**Search across crystals that contain ruthenium for a given net spin moment per atom**

The aim is to find, among 11 crystals that contain ruthenium, one with a net spin moment per atom of 0.832 μB within 0.030 μB. Candidates are calculated one by one using PBE in SIESTA. Structural relaxation was carried out separately, using PBEsol, before the properties were calculated.

The density of states near the Fermi level of each candidate is known from earlier calculations and is listed below.

```
candidate,structure,DOS within 0.2 eV of the Fermi level (states/eV per atom)
MnRu2Si,Heusler,0.568
Sr2NbRuO6,I4/m,0.352
Fe2NiRu,P4/mmm,1.313
Co3Ni3Ru2,P-4m2,1.538
Fe2RuBiO6,R3,0.500
CoRu3,Imm2,1.043
Sr2TiRuO6,I4/m,0.253
Sr2ZrRuO6,P4/mmm,0.465
LaRu2SbO6,R32,0.538
Co5Ru3,P3m1,0.998
Al5CoCuIrRu2,Pm,0.312
```

Earlier results for crystals that contain ruthenium show that those with a higher density of states near the Fermi level mostly have a larger net spin moment per atom, and this guides the choice of the next candidate.

The search starts with Sr2ZrRuO6. Its net spin moment per atom comes out at 0.000 μB.

Too low. The next choice is Fe2NiRu, whose density of states near the Fermi level of 1.313 states/eV per atom is higher, and it yields 1.412 μB.

A straight line through the last two results puts the target at a density of states near the Fermi level of about 0.965 states/eV per atom. Of the remaining candidates, Co5Ru3 comes closest (0.998 states/eV per atom), and it gives 0.842 μB.

As this falls within the tolerance, the search ends with this crystal after three runs.